Band gap across crystals that contain germanium: locating a match

Goal: a band gap of 3.5 eV, with a tolerance of 0.2 eV. Candidates: 12 crystals that contain germanium. Method: HSE06 in VASP, one crystal per run. Geometries were taken from PBEsol relaxations done before these calculations. For all candidates, the mean atomic mass is available beforehand:

\begin{tabular}{lrr}
\hline
candidate & structure & mean atomic mass (u) \\
\hline
GeSn2Te2S & P3m1 & 99.55 \\
SiGe2CN4O2 & P1 & 27.34 \\
Co3Ge2S2 & R-3m & 55.17 \\
ZnGeCS & P3m1 & 45.52 \\
Cd2Cu2Ag2GeSnSe8 & C2 & 86.92 \\
Ge3Te2S & Cm & 84.19 \\
WSiGe2O8 & P3m1 & 40.43 \\
GeC3O8 & C2 & 19.72 \\
Ge2TeSe & R3m & 87.96 \\
HfSiGe2O8 & Pmmm & 39.99 \\
Sc2GeTe2Se2 & C2 & 82.24 \\
Si3Ge5Sn2 & C2 & 68.48 \\
\hline
\end{tabular}

Earlier results for crystals that contain germanium show that a higher mean atomic mass mostly goes with a smaller band gap. This guides the choice. Ge3Te2S comes first, with a band gap of 0.7 eV. Too low. A crystal with a lower mean atomic mass comes next: ZnGeCS, at 45.52 u. It gives 2.3 eV. Below target, so SiGe2CN4O2 is chosen for its lower mean atomic mass of 27.34 u. It yields 5.2 eV. The last two points suggest, on a straight line, a mean atomic mass of about 38.00 u. With 39.99 u, HfSiGe2O8 is the closest remaining choice, giving 3.4 eV. The search ends with HfSiGe2O8, at 3.4 eV, after four runs.